This search looks for the biaxial strain in the (010) plane that brings the mean nearest-neighbour distance of Zn2NiCu (Pmmm) to 2.5489 Å, with a tolerance of 0.0020 Å, using PBE calculations run in the unnamed code. Only the settings -2.4, -1.2, 0, +1.2 and +2.4 % were available for the runs.

The first run, at 0 %, gives 2.5573 Å. The first value is too high. A run at -1.2 % is needed to establish the direction, and it gives 2.5663 Å. From a straight line through the latest two values, the target falls at roughly +1.1 %. Running the nearest setting, +1.2 %, gives 2.5526 Å. Based on a linear estimate through the last two runs, the target should lie at about +1.8 %. At +2.4 %, the nearest available setting, the result is 2.5449 Å. The target of 2.5489 Å lies between the results for +1.2 % and +2.4 %. These are neighbouring settings, and neither is within the tolerance, so the search stops without a match. Of the two, +1.2 % is closer, at 2.5526 Å. Drawing a straight line between the results, the target would be reached at about +1.8 %.